### Finding the biaxial strain in the (111) plane that gives HgPt3 (Cu3Au type) the wanted volume per atom

We looked for the biaxial strain in the (111) plane at which the volume per atom of HgPt3 (Cu3Au type) comes to 15.94 Å³, give or take 0.01 Å³. All runs were done with SCAN in VASP 6.6.1. We only have calculations at -0.8, 0, +0.8 and +1.6 %, so those are the settings to choose from.

Starting at 0 %, we get 15.97 Å³. So far the result is too high. We know that stretching a crystal usually gives it more volume, so the search moves to −0.8 %. That run gives 15.92 Å³. The search ends without a match. The target of 15.94 Å³ falls between the results for −0.8 % and 0 %, two neighbouring settings, and neither comes close enough. The nearest is −0.8 % at 15.92 Å³, and a linear estimate puts the target at about −0.48 %.